At what share of Sn replaced by Ge does the mean nearest-neighbour distance of Si5Sn3 (Cm) reach 2.390 Å within 0.004 Å? Runs with PBEsol in GPAW 26.7.0 settle this. Calculations are available only at 0, 33.3, 66.7, 83.3 and 100 %, so the answer must be chosen from these settings.

In the first run, at 83.3 %, the value obtained is 2.380 Å. The value is too low so far, and the direction of change is not yet known, so 66.7 % is tried next. The result is 2.392 Å. With this result inside the tolerance, the search stops. By interpolation, a value of precisely 2.390 Å is expected near 69.5 %.